## Target mean nearest-neighbour distance among crystals that contain nitrogen

This record asks which of 12 crystals that contain nitrogen has a mean nearest-neighbour distance of 2.1562 Å, to within 0.0100 Å. The mean nearest-neighbour distance is calculated for one candidate at a time with PBEsol in VASP 6.6.1. The candidates and their previously known mean atomic mass are listed here.

```
candidate            mean atomic mass (u)
Rb2Se3N2O3 (Pm)                      48.4
AlGa3AsN3 (Pm)                       44.1
AlGa2N3 (C2/c)                       34.7
Sc6AlInN8 (P-42m)                    32.7
Hf2Nb2AlN5 (I4/mmm)                  64.0
TiNb2Mo3N6 (P3m1)                    50.5
Ti2VW2N5 (I4mm)                      58.4
YInN2 (P2_1/m)                       57.9
Y3Sc2In3N8 (Cm)                      50.8
Ti2NbMoN4 (P2/m)                     42.6
HfNb2CN2 (C2/m)                      67.4
Nb6CN2 (P312)                        66.4
```

For crystals that contain nitrogen, earlier results link a higher mean atomic mass to a larger mean nearest-neighbour distance in most cases, so candidates were chosen with this in mind.

1. The first candidate is AlGa2N3, with a mean nearest-neighbour distance of 2.0598 Å.
2. Too low. Moving to a higher mean atomic mass, the search takes Ti2NbMoN4, at 42.6 u, which returns 2.1119 Å.
3. Taking the last two results as points on a straight line places the target at a mean atomic mass near 49.3 u. With 48.4 u, Rb2Se3N2O3 is the nearest remaining candidate. It gives 1.8286 Å.
4. Against expectation, Rb2Se3N2O3 took the result away from the target. Clearly more than mean atomic mass is involved. The search proceeds with the remaining candidates. As the result falls short of the target, the next candidate has a higher mean atomic mass. HfNb2CN2 (67.4 u) yields 2.1862 Å.
5. Draw a straight line through the last two results. It reaches the target near a mean atomic mass of 65.8 u. The closest remaining candidate is Nb6CN2 (66.4 u), and it gives 2.1518 Å.

That matches 2.1562 Å closely enough, so the search stops after five runs.